## Tuning the effective hole mass of ScInSiGeO7 (P1) through the biaxial strain in the (001) plane

The effective hole mass of ScInSiGeO7 (P1) is to be brought to 2.15 mₑ, within 0.01 mₑ, by choosing the biaxial strain in the (001) plane. Calculations use r2SCAN+D3(BJ)-ATM in the unnamed code. The crystal structures had been relaxed beforehand with a different method, PBEsol. Only the settings -2.4, -1.2, 0, +1.2 and +2.4 % are available for calculation.

The search starts at +1.2 %, which gives 2.19 mₑ. The value lies too high. To find which way to go, the next run is at +2.4 %, and it gives 2.26 mₑ. A straight line through the last two runs reaches the target at about +0.5 %. The nearest available setting is 0 %, which gives 2.12 mₑ. The results for 0 % and +1.2 % lie on either side of the target of 2.15 mₑ. These two settings are neighbours in the available set. Both results miss the tolerance. The nearer one belongs to 0 % and equals 2.12 mₑ. The target would be reached at about +0.5 % on a straight line between them.